Picking a crystal from crystals of space group P3m1 that contain phosphorus by its density

In this example we had 16 crystals of space group P3m1 that contain phosphorus and wanted to find one with a density of 9.8 g/cm³, within 0.3 g/cm³. We calculated the density with SevenNet-l3i5 in SevenNet 0.13.0, one candidate at a time. The mean atomic mass of each candidate was known beforehand and is listed below.

| candidate | mean atomic mass (u) |
|---|---|
| Ta2NbWP4 | 95.32 |
| Al3PN2 | 23.32 |
| GaIn2BiP2 | 95.05 |
| In3P2N | 70.07 |
| Al3AsP2 | 36.30 |
| In3AsPN | 77.39 |
| Ta2VWP4 | 90.07 |
| In2TlP3 | 87.82 |
| Al5GaAs5P | 50.85 |
| AlGa3In2P6 | 54.30 |
| Al2InAsP2 | 50.94 |
| Ga2AsP | 61.34 |
| GaAlP2 | 39.66 |
| Mg2PBr | 39.87 |
| AlGa2P3 | 43.23 |
| GaB2SbP2 | 45.84 |

Among crystals of space group P3m1 that contain phosphorus, a higher mean atomic mass had mostly gone together with a higher density in earlier results. This pattern helped us decide which candidate to try.

We began with In3AsPN and obtained a density of 5.4 g/cm³. The last value was too low, so we looked for a higher mean atomic mass. With 95.32 u, Ta2NbWP4 fit, and it gave 10.1 g/cm³. Its result fell within the tolerance of the target, and we ended the search after two runs.